We calculate the band gap of 9 crystals that contain tin one by one with mBJ in VASP until one lands within 0.1 eV of 4.9 eV. Before these runs, PBEsol relaxes each crystal structure.

The table below lists the known mean atomic mass of each candidate.

<table>
<tr><th>candidate</th><th>structure</th><th>mean atomic mass (u)</th></tr>
<tr><td>ZrSi2SnO8</td><td>I-4m2</td><td>32.84</td></tr>
<tr><td>Sn2Sb2Te4Se</td><td>Cm</td><td>118.92</td></tr>
<tr><td>Na4SnO4</td><td>P-1</td><td>30.52</td></tr>
<tr><td>TiGe2SnO6</td><td>P4/mmm</td><td>40.78</td></tr>
<tr><td>Hf3SnPb2O9</td><td>P4/mmm</td><td>80.84</td></tr>
<tr><td>ZnSnO3</td><td>R3m</td><td>46.42</td></tr>
<tr><td>TiSn3Se2S6</td><td>Cm</td><td>62.86</td></tr>
<tr><td>Si2SnPbO8</td><td>Imm2</td><td>42.51</td></tr>
<tr><td>ZrGe2SnO6</td><td>Fm-3m</td><td>45.12</td></tr>
</table>

Within crystals that contain tin, a higher mean atomic mass mostly means a smaller band gap, as earlier results show. This trend steers the selection. The first calculation, for ZnSnO3, returns a band gap of 1.0 eV. Below target. Next comes Na4SnO4, with a lower mean atomic mass (30.52 u), and the result is 4.9 eV. This crystal fits the target of 4.9 eV, and the search stops here.